# Which thickness of a film with (10-10) faces brings the electron affinity of InN (wurtzite) to its target value

Using PBE in GPAW, we searched for the thickness of a film with (10-10) faces that brings the electron affinity of InN (wurtzite) to 4.93 eV, with a tolerance of 0.02 eV. Only the settings 6.2, 9.3, 12.4 and 15.5 Å were available for runs, and no values between them have been computed.

A first run at 6.2 Å yielded 4.57 eV.

Since the first result was too low and had come from a setting at the edge of the range, every remaining candidate lay on a single side of it. The search moved to 9.3 Å, and this run gave 4.79 eV.

The last step went in the right direction but not far enough, so we continued further to 12.4 Å, which gave 4.92 eV.

The result matches the target of 4.93 eV within the tolerance, and with three runs made the search was finished.